I look for a mean nearest-neighbour distance of 2.927 Å, within 0.020 Å, among 15 crystals that contain palladium. The calculations are done with PET-OMAD-S in UPET 0.3.1, one crystal at a time. The following table gives the mean atomic mass of the candidates, which is known beforehand.

```
candidate    structure  mean atomic mass (u)
LuPd         CsCl type                140.69
Ag2AuPd2          Aea2                125.11
Ti4PdPt3Sn4      P-43m                113.16
Pd8Mo           I4/mmm                105.26
Au3Pd           I4/mmm                174.33
Ag2PdSn           Pmmn                110.22
PdPtW             Imm2                161.78
TiPdGe           P-62m                 75.64
Pd5B            I4/mmm                 90.48
Ag2PdSn         P2_1/m                110.22
TiZnPd2         P4/mmm                 81.52
Co2PdPtO4         C2/m                 60.42
TiPd2PtGe2        P2/m                100.17
Ni2Pd3PtSi3       Amm2                 79.55
SrPd2As2        I4/mmm                 90.06
```

For crystals that contain palladium, I know from earlier results that the mean nearest-neighbour distance mostly rises with the mean atomic mass. Where I need a larger mean nearest-neighbour distance, I pick a candidate whose mean atomic mass is higher.

1. Starting with Ni2Pd3PtSi3, I get 2.359 Å.
2. The result is too low. The next candidate should have a higher mean atomic mass, so I take LuPd, with 140.69 u, and obtain 2.940 Å.

That is within the tolerance, so this is the crystal I was looking for.